In this example we had 12 crystals of space group I-4m2 that contain nitrogen and wanted to find one with a Debye temperature of 665.73 K, within 20.00 K. We calculated the Debye temperature with PET-OMAD-S in UPET, one candidate at a time. For each candidate, the mean nearest-neighbour distance was available from earlier calculations, and we gathered these values into the table below.

| candidate | mean nearest-neighbour distance (Å) |
|---|---|
| ScAl2N3 | 1.941 |
| In3AsN2 | 2.264 |
| HfMoN | 2.113 |
| Al2InAsN2 | 2.074 |
| Ga3AsN2 | 2.063 |
| TiNbCN | 2.131 |
| Al2InSbN2 | 2.103 |
| AlIn6N7 | 2.109 |
| Al2GaN3 | 1.904 |
| TiAlN | 2.000 |
| YGa2N3 | 2.022 |
| AlIn2As2N | 2.340 |

We used a trend seen in earlier results for crystals of space group I-4m2 that contain nitrogen: those with a larger mean nearest-neighbour distance mostly had a lower Debye temperature. This guided which candidate we picked. We started with AlIn2As2N. Its Debye temperature was 309.64 K. Too low. We moved to a crystal with a smaller mean nearest-neighbour distance and chose Al2InSbN2, at 2.103 Å. Its result was 317.47 K. The last value was too low, so we looked for a smaller mean nearest-neighbour distance. With 1.904 Å, Al2GaN3 fit, and it gave 758.63 K. From a linear estimate through the last two points, the target lay near a mean nearest-neighbour distance of 1.946 Å. The nearest candidate left was ScAl2N3, with 1.941 Å. Its result was 677.70 K. Since this matched the target of 665.73 K closely enough, we had found the crystal we wanted.